### Al2Ga3InN6 (P3m1): adjusting the biaxial strain in the (0001) plane to reach a set density

Problem: at which biaxial strain in the (0001) plane does the density of Al2Ga3InN6 (P3m1) reach 5.41 g/cm³, within 0.02 g/cm³? We answer this with PBE calculations in VASP. Calculations are available only at the following settings: -2.4, -1.2, 0, +1.2 and +2.4 %.

To start, we try +2.4 %, which gives 5.12 g/cm³. Physics tells us that stretching a crystal usually lowers its density. With the current value too low, the search moves to 0 %, which gives 5.30 g/cm³. Next, a straight line through the two latest points suggests about -1.5 %. The nearest available choice, -1.2 %, yields 5.40 g/cm³. So -1.2 % is the answer, giving 5.40 g/cm³.

Each run described so far appears in the following table, in order of execution.

| strain (%) | density (g/cm³) |
|---|---|
| 2.4 | 5.12 |
| 0 | 5.30 |
| -1.2 | 5.40 |